Screening crystals that contain cadmium by bulk modulus

Among 10 crystals that contain cadmium, one with a bulk modulus of 23.58 GPa (tolerance 4.00 GPa) is sought. Each candidate is calculated separately, SevenNet-0 in SevenNet 0.13.0. Known mean nearest-neighbour distances of the candidates, from earlier calculations:

```
candidate   structure  mean nearest-neighbour distance (Å)
CaMg2CdO4          Cm                                2.054
CdO          wurtzite                                2.226
Mg2Zn2CdO5         Cm                                2.017
Al2Cd3O6          R3m                                2.045
MnCdS2          I-42d                                2.465
Cd2SbBr          P3m1                                2.804
Mg3CdO4            Cm                                2.018
Cd2SeSO8           Pm                                1.700
Na2CdFeAs2      P-4m2                                2.793
Zn4CdO5         I-4m2                                2.031
```

In earlier results for crystals that contain cadmium, mean nearest-neighbour distance and bulk modulus mostly move in opposite directions: a larger mean nearest-neighbour distance goes with a lower bulk modulus. The next candidate is chosen on that basis. First candidate: Al2Cd3O6, bulk modulus 123.86 GPa. Too high, so a crystal with a larger mean nearest-neighbour distance is next: Na2CdFeAs2 (mean nearest-neighbour distance 2.793 Å). It gives 23.71 GPa. The result is close enough to 23.58 GPa, and the search ends with this crystal.